### Target electron affinity: a search through films with (001) faces

Aim of this series: pick out, from 14 films with (001) faces, a crystal with an electron affinity of 4.19 eV within 0.10 eV, calculating one candidate at a time with HSE06 in VASP 6.6.1. The calculations started from structures already relaxed with PBE. Earlier calculations had given the band gap for every candidate. These values are listed below.

\begin{tabular}{lrrr}
\hline
candidate & crystal structure & film & band gap (eV) \\
\hline
PbTe(001) & rock salt & 13.1 Å & 1.6 \\
PbF2(001) & Pnma & 11.5 Å & 5.7 \\
CsCl(001) & rock salt & 10.6 Å & 5.7 \\
GaN(001) & rock salt & 12.8 Å & 1.2 \\
ZrSiO4(001) & I4\_1/a & 10.6 Å & 5.7 \\
PtSnSe(001) & P2\_13 & 12.7 Å & 0.9 \\
Si2GeO6(001) & – & 8 Å, Ge at the surface & 2.9 \\
TiO2(001) & Pnma & 9.1 Å & 3.9 \\
Cs2CdF4(001) & I4/mmm & 22.3 Å & 5.9 \\
AlPO4(001) & P2\_1 & 13.5 Å & 6.3 \\
Sc3In2N5(001) & – & 11 Å, In at the surface & 1.2 \\
GeO2(001) & – & 9 Å, O at the surface & 3.6 \\
Mg2ZnO3(001) & Immm & 9.1 Å & 2.8 \\
Li2HIO(001) & Pnma & 13.2 Å & 4.8 \\
\hline
\end{tabular}

The next candidate was chosen using earlier results for films with (001) faces, in which a larger band gap mostly came with a smaller electron affinity.

First candidate: PbF2(001). Its electron affinity came out as 1.80 eV. Since the value was too low, the next candidate needed a smaller band gap. Mg2ZnO3(001), at 2.8 eV, was run and gave 2.69 eV. To bring the value up toward the target, a smaller band gap was tried: PtSnSe(001), at 0.9 eV, which gave 4.60 eV. Result too high. Moved to a larger band gap with PbTe(001) (1.6 eV): 3.39 eV. Below target, so the search went to GaN(001), whose band gap of 1.2 eV is smaller. Result: 4.15 eV. Its result lay within the tolerance, so this was the crystal looked for. The search ended after five runs.